Among 13 crystals that contain tantalum, one with a formation energy of −1.28 eV/atom, within 0.03 eV/atom, is sought. Each candidate gets a separate PET-OMat-S calculation in UPET. The candidates and their known mean atomic masses:

| candidate | mean atomic mass (u) |
|---|---|
| Ta2W3 (Fmmm) | 183 |
| ScTaPd2Pb2 (R3m) | 142 |
| Ta5Nb (P2/m) | 166 |
| Ta2Si (CdI2 type) | 130 |
| TaPd (P4/nmm) | 144 |
| TaNbW2 (C2/m) | 160 |
| TaCu3Te2S2 (Cmm2) | 86 |
| TaMo7 (P2/m) | 107 |
| TiTaNbN3 (P-62c) | 61 |
| Ta4W3 (R-3m) | 182 |
| HfTaSi2 (P4/mmm) | 104 |
| TiTa3C4 (P3m1) | 80 |
| TaNb3As2P2 (Pmm2) | 84 |

Within crystals that contain tantalum, earlier results indicate that the formation energy is mostly higher where the mean atomic mass is higher. This guides which candidate comes next.

Candidate one is Ta5Nb, at 0.00 eV/atom.

This is too high, so the next candidate has a lower mean atomic mass: TiTaNbN3, at 61 u. It gives −1.29 eV/atom.

The search ends here. This crystal meets the target of −1.28 eV/atom.